Using PBEsol in VASP 6.6.1, we determine at which pressure the band gap of GaAlSb2 (P-4m2) comes to 0.60 eV, within 0.01 eV. Keep in mind that runs exist only for 0, 2, 4 and 6 GPa, so the answer must be one of these settings.

Run one is made at 0 GPa. It gives 0.40 eV. Run one used an extreme setting and fell short of the target. With only one direction left to try, 2 GPa came next and gave 0.47 eV. From the last two runs, a linear estimate places the target at roughly 5.7 GPa. The next run is at 6 GPa, the closest available setting, and yields 0.60 eV. That result is close enough to the target of 0.60 eV, and no further runs are needed.